### On the pressure required for a given density of TiCu (P4/nmm)

The aim is to find the pressure at which the density of TiCu (P4/nmm) equals 6.76 g/cm³, within a tolerance of 0.01 g/cm³. The calculations use r2SCAN in the unnamed plane-wave code. The set of settings at which calculations were possible is limited to 0, 1.5, 3, 4.5 and 6 GPa.

A first run is made at 0 GPa, giving 6.56 g/cm³. The search has so far produced a value that is too low. As pressure raises the density, the next run is made at 3 GPa, which returns 6.69 g/cm³. Drawing a straight line through the two most recent results suggests about 4.6 GPa. The run is therefore made at 4.5 GPa, the nearest available setting, and yields 6.76 g/cm³. Since this agrees with the target of 6.76 g/cm³ to within the tolerance, the search concludes after three runs.